# Finding the biaxial strain in the (001) plane that gives TlAgI2 (I4/mcm) a chosen density

At which biaxial strain in the (001) plane does the density of TlAgI2 (I4/mcm) reach 7.31 g/cm³, within 0.01 g/cm³? This section answers the question with PBEsol calculations in CP2K. The runs can only be made at the following settings: -1, -0.5, 0, +0.5 and +1 %.

A first calculation at 0 % yields 7.24 g/cm³.

We know that stretching a crystal usually lowers its density. With the current value too low, this points to -1 % as the next setting, which gives 7.32 g/cm³. With this result close enough to 7.31 g/cm³, the search ends after two runs.